# Biaxial strain in the (010) plane and the minimum direct gap of Bi3SbTe4Se2 (Pm)

This section asks one question. What biaxial strain in the (010) plane gives Bi3SbTe4Se2 (Pm) a minimum direct gap of 0.46 eV, within 0.02 eV? Runs with G0W0@r2SCAN in VASP 6.6.1 settle it. A separate relaxation with HSE06+D3 gave the crystal structures used here. We can compute results at -2, -1, 0, +1 and +2 %, and at no other setting.

The search begins at −2 %, with a result of 0.36 eV.

The search started from an extreme setting. That run gave a value that was too low. All remaining settings therefore lie on one side. The next choice was −1 %, which gave 0.47 eV.

This meets the target of 0.46 eV within the tolerance. The search ends after two runs.